For YSc2AlN4 (C2) I look for the biaxial strain in the (100) plane that brings the volume per atom to 11.234 Å³ within 0.030 Å³. The runs are PET-MAD-S 1.6 calculations done in UPET. I can only run calculations at the following settings: -1.5, -0.75, 0, +0.75 and +1.5 %.

The run at 0 % comes first and gives 11.508 Å³.
With the value too high at this point, I use the fact that stretching a crystal usually gives it more volume. Accordingly I run -0.75 % next, which gives 11.372 Å³.
From the last two runs, a straight line points to about -1.51 %. At -1.5 %, the nearest available setting, the result is 11.235 Å³.
This is within the tolerance, so I stop here.